We ask at which strain along [100] under uniaxial stress the uniaxial stress of Sr4Fe3MoO12 (P4/mmm) reaches 6.60 GPa, within 0.60 GPa. PBEsol calculations in VASP 6.6.1 answer this. Calculations are available only at -3, -1.5, +1.5 and +3 %.

The first run, at -1.5 %, gives -2.44 GPa. The value so far is too low. Since more stretching needs more tensile stress, the next run uses +3 %. It gives 6.46 GPa. This value is close enough to 6.60 GPa. The search is complete after two runs.